This section looks among 14 crystals that contain tin for one whose transverse speed of sound lies within 0.03 km/s of 4.17 km/s. Each candidate was calculated in turn with rigid-ion Morse in LAMMPS 22 Jul 2025. The table below lists the volume per atom of each candidate, taken from earlier calculations.

```
candidate                  volume per atom (Å³)
SrCaSn2O6 (Fm-3m)                         13.21
BaSnO3 (cubic perovskite)                 14.04
CaMgSn2O6 (R3)                            12.39
Ba3SrSn4O12 (Im-3m)                       13.90
BaCaSn2O6 (Fm-3m)                         13.52
MgZnSn4O10 (Amm2)                         12.93
SnO2 (Pa-3)                               11.11
GeSn3O8 (P2/m)                            11.29
SiGe2SnO8 (P-1)                            9.73
Mg4TiSnO8 (F-43m)                         11.23
SnSiO4 (F-43m)                            22.53
Zn4SiGeSn2O12 (R3)                        10.04
Ba3ZrSn2O9 (P-3m1)                        14.28
Sr3TiSnO7 (I4mm)                          13.79
```

In earlier results for crystals that contain tin, those with a larger volume per atom mostly had a lower transverse speed of sound. I relied on this when choosing the next candidate. A first calculation for Mg4TiSnO8 gave 3.85 km/s. The value was too low. SiGe2SnO8 has a smaller volume per atom (9.73 Å³) and gave 4.91 km/s. From the last two results, a linear estimate pointed to a volume per atom of about 10.78 Å³. Among the remaining candidates, SnO2 was closest, with 11.11 Å³, and its result was 4.15 km/s. With this result inside the tolerance, this crystal is the one sought, found after three runs.